Using SevenNet with SevenNet-l3i5, we vary the biaxial strain in the (001) plane for Cu (fcc) until its volume per atom comes to 11.862 Å³, within 0.005 Å³. The setting can take the values 0, +0.75, +1.5 and +2.25 %, and runs at intermediate settings are not possible.

The search begins at +2.25 %, which gives 11.896 Å³. The value so far is too high. Since stretching a crystal usually gives it more volume, the next run moves to +1.5 %. It gives 11.864 Å³. That meets the target of 11.862 Å³ within the tolerance. The search ends after two runs.